## SnTe (rock salt): the uniaxial strain along z needed for a target volume per atom

Calculations with r2SCAN in the unnamed code determine at which uniaxial strain along z the volume per atom of SnTe (rock salt) reaches 32.93 Å³, to within 0.04 Å³. No setting other than 0, +0.88, +2.01 and +2.79 % can be run.

Starting at 0 %, the value is 32.31 Å³. It is known that stretching a crystal usually gives it more volume. The value so far is too low, so the search continues with +0.88 %, which yields 32.60 Å³. A straight line through the last two runs reaches the target at about +1.88 %. The nearest available setting, +2.01 %, gives 32.96 Å³. That result meets the target of 32.93 Å³ within the tolerance. The search stops after three runs.